Search over share of Sb replaced by As for a set volume per atom in BSb (zinc blende)

Question: which share of Sb replaced by As brings the volume per atom of BSb (zinc blende) to 13.5 Å³, within 0.2 Å³? Method: PBEsol in VASP. Calculations can be run at 0, 25, 50, 75 and 100 % and at no other settings.

The search starts at 0 %. The result there is 17.9 Å³. The first run sat at the edge of the available settings. It came out too high. Settings on only one side are left to try. The run with 50 % gives 15.7 Å³. The last two points, joined by a straight line, meet the target at about 100 %. The closest setting on offer is 100 %. There the value is 13.6 Å³. That is within the allowed distance from 13.5 Å³. The search is complete.